**Reaching a wanted volume per atom in Be2C (Fm-3m): a scan of the uniaxial strain along z**

The aim is to find the uniaxial strain along z at which the volume per atom of Be2C (Fm-3m) reaches 6.84 Å³, within 0.01 Å³. Calculations with PBEsol in the unnamed code are used to answer this. The choice is limited to -3, -2.5, -2, -1.5, -1, 0, +1, +2, +2.5 and +3 %, because runs were possible only at these settings.

Starting at 0 % gives a value of 6.67 Å³. Up to this point the value was too low. It is known that stretching a crystal usually gives it more volume, so the search moved to +2.5 % and obtained 6.84 Å³. The run at +2.5 % gives 6.84 Å³, which meets the target of 6.84 Å³. In total, two runs were needed.